## Which biaxial strain in the (0001) plane gives MgGeN2 (P3m1) the wanted mean nearest-neighbour distance

At which biaxial strain in the (0001) plane does MgGeN2 (P3m1) reach a mean nearest-neighbour distance of 1.8864 Å, to within 0.0020 Å? This is settled by PBEsol calculations run in VASP. Available settings for the runs: -3, -1.5, 0, +1.5 and +3 %, and no others.

At -1.5 %, the first calculation returns 1.8641 Å.

Because stretching a crystal usually moves its atoms apart, a value that is too low means stepping toward 0 %. Result: 1.8752 Å.

The target should fall at about +1.5 %, going by a straight line through the last two runs. +1.5 % is the nearest available choice and gives 1.8864 Å.

Close enough to 1.8864 Å. Done after three runs.